Calculations with LDA in CP2K are used to find the share of O replaced by N at which Si3GeO8 (C2/m) attains a gap between filled and empty levels of 0.66 eV, to within 0.03 eV. The crystal structures were relaxed beforehand with PBEsol. Runs can be carried out at 0, 4.17, 6.25 and 12.5 %, and at no other setting.

The first run, at 0 %, gives 3.71 eV. The value from the first run, made at the end of the available range, is too high. The search accordingly moves to the settings that remain on one side, beginning with 4.17 %, which gives 0.75 eV.

Continuing in the same direction, the next run at 6.25 % gives 0.61 eV. No available setting meets the target within the tolerance. The target of 0.66 eV lies between the results for the neighbouring settings 4.17 % and 6.25 %, but neither result is close enough. The nearest is 6.25 %, with 0.61 eV, and a linear interpolation between the two reaches the target at about 5.5 %.